For Cd4TeSeS2 (P3m1), I searched for the strain along [0001] under uniaxial stress that gives a mean nearest-neighbour distance of 2.5989 Å, within 0.0006 Å. The runs used r2SCAN in VASP. The runs are limited to -3, -2, -1 and 0 %.

At 0 %, the first result is 2.6104 Å. The current value is too high. The relevant fact here is that stretching a crystal usually moves its atoms apart. Following it, the next setting is -2 %. That run gives 2.6022 Å. A straight line through the last two runs reaches the target at about -2.8 %. The nearest available setting is -3 %, which gives 2.5991 Å. That result meets the target within the tolerance. No further runs are needed.